To find which of 13 crystals of space group P2 came to a band gap of 2.694 eV, within 0.100 eV, candidates were calculated singly in VASP with PBE. Values of mean nearest-neighbour distance from earlier calculations were available for all candidates and are given below.

| candidate | mean nearest-neighbour distance (Å) |
|---|---|
| HgCdTe2 | 2.80 |
| HfNbVSi6 | 2.55 |
| BaCaAl7Ga | 2.80 |
| ZrTi2GeO8 | 1.94 |
| SiGeSnO6 | 1.70 |
| Hf2TiMoSi8 | 2.56 |
| AlCuMo2S8 | 2.34 |
| HfSiGeS6 | 2.20 |
| ZrHf2TiO8 | 2.02 |
| ZrSiO4 | 1.72 |
| TaNbAl2O8 | 1.91 |
| HfTi2VSe8 | 2.45 |
| YTaNbAlO8 | 1.94 |

The choice of candidates followed earlier results for crystals of space group P2, in which a larger mean nearest-neighbour distance mostly came with a smaller band gap.

TaNbAl2O8 was calculated first. Its band gap was 3.256 eV. The result was too high, so a crystal with a larger mean nearest-neighbour distance was taken next: ZrTi2GeO8, whose mean nearest-neighbour distance is 1.94 Å. It gave 2.670 eV. The crystal therefore met the requirement, and the search stopped here.